Mo2Te3S (single layer): reaching a target minimum direct gap by varying the biaxial strain in its plane

Here I looked for the biaxial strain in its plane that gives Mo2Te3S (single layer) a minimum direct gap of 0.963 eV, allowing a deviation of 0.020 eV. All runs used optB88-vdW in CP2K. One thing to be aware of is that the setting cannot be varied freely. Runs are possible at 0, +1.2, +2.4 and +4.8 % and at no other values.

The first run, at +2.4 %, gives 0.866 eV.

The value is too low, but a single run cannot show which way the setting should change. A second run at +1.2 % gives 0.949 eV.

Since this is within the tolerance, the search is finished, with two runs in total.